The volume per atom of CdHg3Te2S2 (P4/mmm) should come to 25.4 Å³, within 0.2 Å³. The question is which pressure achieves this. Runs with MACE-MPA-0 in MACE 0.3.16 are used to find out. Only 0, 1.5, 3 and 6 GPa can be used. Other settings are not available for runs.

The search starts at 0 GPa. The result is 25.9 Å³.

So far the result is too high. Since pressure lowers the volume per atom, the search moves to 3 GPa. That run gives 24.5 Å³.

The last two runs suggest, on a straight line, a setting of about 1.1 GPa. The nearest available one is 1.5 GPa. At 1.5 GPa, the value is 25.1 Å³.

The search ends without a match. The results for 0 GPa and 1.5 GPa bracket 25.4 Å³. No setting lies between them. Neither is close enough. The best is 1.5 GPa, which gives 25.1 Å³. A line through both results crosses the target near 0.9 GPa.